# A screen of crystals that contain antimony for a chosen shear modulus

Which of 12 crystals that contain antimony has a shear modulus of 21.6 GPa, within 2.0 GPa? To answer this, we run PET-OMAD-S calculations in UPET, one candidate at a time.

From earlier calculations, I already know the volume per atom of every candidate:

| candidate | structure | volume per atom (Å³) |
|---|---|---|
| CaCd2Sb2 | P-3m1 | 27.83 |
| In7SbAs5P | R3m | 28.68 |
| Ba4BiSb | P4/mmm | 42.19 |
| In3SbAs2 | Cm | 30.31 |
| Al2In6Sb7As | Cm | 32.21 |
| Nb2FeRuSb2 | P-4m2 | 18.09 |
| GaB2Sb3 | P3m1 | 20.93 |
| Ga5In2Sb5P2 | Cm | 27.29 |
| SrAg4SbAs | R3m | 21.24 |
| BaTiAg2Sb4 | P4mm | 24.76 |
| B3SbAs2 | I-4m2 | 14.95 |
| Ga6Sb5As | Cm | 27.48 |

To choose the next candidate, I rely on earlier results for crystals that contain antimony: those with a larger volume per atom mostly have a lower shear modulus.

The search opens with Ba4BiSb, which gives 13.9 GPa. Since the last value is too low, the next candidate is Al2In6Sb7As, with a smaller volume per atom of 32.21 Å³. We obtain 21.1 GPa. The search stops here, after two runs, because this crystal meets the target closely enough.